The question considered is which share of La replaced by Y brings the lattice parameter c of La3NbO7 (Cmcm) to 7.64 Å, with a tolerance of 0.02 Å. It is answered by MACE-MPA-0 calculations in MACE 0.3.16. Results exist for the settings 0, 33.3, 50, 83.3 and 100 % only. Intermediate settings were not computed.

The first run, at 50 %, gives 7.71 Å.
As the result exceeds the target and its dependence is not yet known, a further run is made at 100 %. It gives 7.54 Å.
From the last two points, a linear estimate puts the target at roughly 71 %. The nearest setting is 83.3 %, where the result is 7.60 Å.
Between the adjacent settings 50 % and 83.3 % the result passes 7.64 Å, but neither setting gives a value within the tolerance. The best available is 83.3 %, which gives 7.60 Å. Interpolating linearly between the two suggests that the target would be reached near 71 %.